# Dependence of the strain normal to the plane of CaMg2Sb2 (P-3m1) on biaxial strain in the (0001) plane

Calculations with LDA, carried out in SIESTA, are used to find the biaxial strain in the (0001) plane that brings the strain normal to the plane of CaMg2Sb2 (P-3m1) to -0.57 %, within 0.10 %. Calculations are available only at the following settings: -1.5, -0.75, +0.75 and +1.5 %.

At -0.75 %, the starting point, the result is 0.51 %.

At this point the value is too high. From physics, a crystal that is stretched in a plane usually gets thinner across it, so +0.75 % comes next, with a result of -0.52 %. The search is complete after two runs, since the result lies within the tolerance.